### Adjusting the volume per atom of Ni3PtSiGe3 (Pm) by biaxial strain in the (001) plane

For Ni3PtSiGe3 (Pm), the task is to locate the biaxial strain in the (001) plane that gives a volume per atom of 13.49 Å³, with a tolerance of 0.02 Å³. The runs are done with PBEsol in VASP. Runs exist for -1.6, -0.8, 0, +0.8 and +1.6 % and for no other settings, so the question has to be answered on this grid.

Our first run is at +1.6 %. It gives 13.80 Å³.

Our current result is too high. We know from physics that stretching a crystal usually gives it more volume. This points to +0.8 % as the next setting, and the calculation gives 13.70 Å³.

The linear estimate from the last two runs is about -0.88 %. The nearest available setting is -0.8 %, and there the value is 13.50 Å³.

Since this lies within the tolerance, no further runs are needed. In total the search took three runs.